For Cd3BiP (Cmme), we look for the pressure that brings the lattice parameter c to 6.3283 Å, allowing a tolerance of 0.0050 Å. Each run is a calculation with PBEsol in VASP 6.6.1. The calculations are limited to a fixed set of settings, namely 0, 0.5, 1 and 2 GPa, and no values in between are available.

A first run at 0 GPa yields 6.3396 Å.

The value so far is too high. Since pressure usually shortens the lattice parameters, the next setting should lie on the side this indicates, and so we take 0.5 GPa, which gives 6.3159 Å.

No available setting meets the tolerance. The target of 6.3283 Å lies between the results for the neighbouring settings 0 GPa and 0.5 GPa, yet both miss it by too much. The nearest is 0 GPa, with 6.3396 Å, and linear interpolation places the target at roughly 0.24 GPa.